**Finding a crystal with a target minimum direct gap among crystals that contain zinc**

Which of 13 crystals that contain zinc has a minimum direct gap of 3.885 eV, within 0.200 eV? We answer this by calculating the minimum direct gap with GLLB-SC in GPAW, one candidate after the other. Before these calculations, the structures had been relaxed with PBE. To guide the choice, here is the mean atomic mass of every candidate, known before the search.

```
candidate      structure  mean atomic mass (u)
Mg5ZnO6             C2/m                  23.6
Zn3Hg3TeSe3S2       P31m                 102.2
ZnCdSeS             Pmm2                  72.2
MgZnO2              R-3m                  30.4
ZnPtSe2             C2/m                 104.6
ZnSO4              F-43m                  26.9
MgZn5S6               Cm                  45.3
MgZnSe2           P6_3mc                  61.9
Zn2TeSe              R3m                  84.3
ZrZn4Si2GeN8          P1                  37.1
Li2ZnSnSe4           I-4                  64.2
Zn3Te2Se          Cmc2_1                  88.4
ZnSe              P6_3mc                  72.2
```

In earlier results for crystals that contain zinc, the minimum direct gap has mostly been smaller where the mean atomic mass is higher, so the mean atomic mass serves as a guide for picking candidates.

First up is Zn3Hg3TeSe3S2, with a result of 0.591 eV. Since the value is too low, we pick MgZnSe2, whose mean atomic mass is lower at 61.9 u. The calculation gives 2.776 eV. Fitting a straight line to the last two results places the target at a mean atomic mass of about 41.4 u. MgZn5S6, at 45.3 u, is the closest of those left, and its result is 3.770 eV. Since this matches 3.885 eV within the tolerance, the search ends with this crystal.